## Which of the crystals that contain oxygen has the wanted shear modulus

The search covers 8 crystals that contain oxygen and seeks a shear modulus of 101.7 GPa, within 1.0 GPa. Each step is one vdW-DF3-opt2 calculation in Quantum ESPRESSO 7.5. The mean nearest-neighbour distance of each candidate is known from earlier calculations and listed below.

| candidate | mean nearest-neighbour distance (Å) |
|---|---|
| Zn3CdO4 (Pm-3m) | 2.2178 |
| ZnO (rock salt) | 2.1463 |
| ScAlO3 (R3c) | 1.9191 |
| Y3MgO (Pm-3m) | 2.5984 |
| Ca2AuBrO2 (R-3m) | 2.2752 |
| CuO (rock salt) | 2.1027 |
| La3MgO (Pm-3m) | 2.7548 |
| ZnCuO2 (P4/mmm) | 2.1189 |

Guide: among crystals that contain oxygen, earlier results link a larger mean nearest-neighbour distance with a lower shear modulus in most cases. The search starts with ZnO, which gives 67.8 GPa. Since the value is too low, the next candidate has a smaller mean nearest-neighbour distance: CuO, with 2.1027 Å. Result: 36.8 GPa. Against the rule of thumb, the result for CuO lies further from the target. Mean nearest-neighbour distance alone does not decide the outcome, and the search goes on. To raise the result, the next crystal has a smaller mean nearest-neighbour distance: ScAlO3, 1.9191 Å, giving 101.8 GPa. This is the crystal sought, and the search stops here after three runs.